## Worked example: the biaxial strain in the (0001) plane at which GeSb2Te4 (R-3m) reaches a given volume per atom

For GeSb2Te4 (R-3m) we seek the biaxial strain in the (0001) plane that brings its volume per atom to 29.44 Å³, allowing a tolerance of 0.02 Å³. The calculations are run with WC in SIESTA. It should be borne in mind that the computations are limited to -1, -0.5, 0, +0.5 and +1 %.

A first calculation at 0 % yields 29.61 Å³. It is known that stretching a crystal usually gives it more volume. With the present result too high, that points us towards −0.5 %, and the calculation there gives 29.49 Å³.

The direction was correct but the distance too small, so −1 % comes next, giving 29.37 Å³. The neighbouring settings −1 % and −0.5 % give results on either side of the target of 29.44 Å³, and neither is within the tolerance. Of the two, −0.5 % comes closer, with 29.49 Å³. If the result varied linearly between them, the target would be reached at about −0.71 %.